Finding the strain along [001] under uniaxial stress that gives Ge3SnO8 (Cmmm) a chosen band gap

At what strain along [001] under uniaxial stress is the band gap of Ge3SnO8 (Cmmm) equal to 3.808 eV, within 0.020 eV? PBE0@PBE calculations in GPAW give the answer. The crystal structures were relaxed beforehand with PBE. Runs are possible only at the following settings: -4.5, -3, -1.5 and 0 %.

Starting at 0 % gives 3.310 eV.

Starting at the extreme setting left a value that is too low. Every remaining setting lies on one side. The next run uses -1.5 % and gives 3.468 eV.

The last two results, joined by a straight line, hit the target at about -4.7 %. A run at -4.5 %, the nearest setting, gives 3.797 eV.

That result is close enough to 3.808 eV. The search stops after three runs.